Which of 11 crystals that contain titanium has a maximum atomic spin moment of 1.70 μB, within 0.08 μB? To find out, we calculate the maximum atomic spin moment with SCAN in VASP, one candidate at a time. Keep in mind that a different method, r2SCAN, was used to relax the crystal structures before these calculations were done. The following table gives, for each candidate, the density of states near the Fermi level found in earlier calculations.

```
candidate	DOS within 0.2 eV of the Fermi level (states/eV per atom)
TiVPb2O6 (P4/mmm)	0.194
TiVO3 (cubic perovskite)	0.641
TiNbO4 (I-4m2)	0.429
Ti2CrN3 (P-3m1)	0.360
TiTaO4 (I-4m2)	0.340
TiVO4 (I-4m2)	0.530
TiAl3Co3Mo (R-3m)	0.569
Ca2TiVO6 (P4/mmm)	0.178
TiAl3Co3W (R-3m)	0.538
Sr2TiVO6 (P4/mmm)	0.183
LaTiAl2O6 (P4/mmm)	0.128
```

For crystals that contain titanium, earlier results show that the density of states near the Fermi level and the maximum atomic spin moment mostly rise together, so that a higher density of states near the Fermi level goes with a larger maximum atomic spin moment. We used this trend to pick the next candidate. Our first choice is TiTaO4, with a calculated maximum atomic spin moment of 0.67 μB. Since we are below the target, we look for a higher density of states near the Fermi level. For TiAl3Co3Mo it is 0.569 states/eV per atom, and the result is 1.66 μB. With this result the crystal meets the requirement, and the search stops.